### Searching among crystals that contain oxygen for a chosen volume per atom

The question here is which of 12 crystals that contain oxygen has a volume per atom of 15.58 Å³, to within 0.30 Å³. I calculated the volume per atom of the candidates one after another with MACE-MPA-0, using MACE 0.3.16.

The table below gives the known mean atomic mass of every candidate.

| candidate | structure | mean atomic mass (u) |
|---|---|---|
| HfPbSO2 | Pmm2 | 89.9 |
| BaSrPtO4 | I4mm | 69.1 |
| Hf3VO8 | P-4m2 | 59.5 |
| Na2AlInSi4O12 | C2 | 24.6 |
| Ba2HfRuO6 | P4/mmm | 65.0 |
| MgHg3O4 | Amm2 | 86.3 |
| NaHf2SbO6 | I-42m | 59.8 |
| GeO2 | P6_222 | 34.9 |
| MgGaInO4 | R3m | 39.0 |
| CsInSO | Pmm2 | 73.9 |
| InAgSi2O6 | I-42m | 37.5 |
| Si3GeO8 | Pmmm | 23.7 |

Earlier results for crystals that contain oxygen show that those with a higher mean atomic mass mostly have a larger volume per atom. I used this trend to guide the choice of candidates.

My first calculation was for Hf3VO8, giving 10.88 Å³.

With the result too low, I selected CsInSO, which has a higher mean atomic mass of 73.9 u. It yielded 28.20 Å³.

Drawing a straight line through the two most recent points, I expect the target at a mean atomic mass of roughly 63.4 u. I therefore calculated Ba2HfRuO6, whose mean atomic mass of 65.0 u is the closest left, and obtained 14.21 Å³.

A straight line through the last two results puts the target at a mean atomic mass of about 65.9 u. Of the remaining candidates, BaSrPtO4 comes closest, at 69.1 u, and it gave 15.41 Å³.

This crystal is therefore the one I was looking for.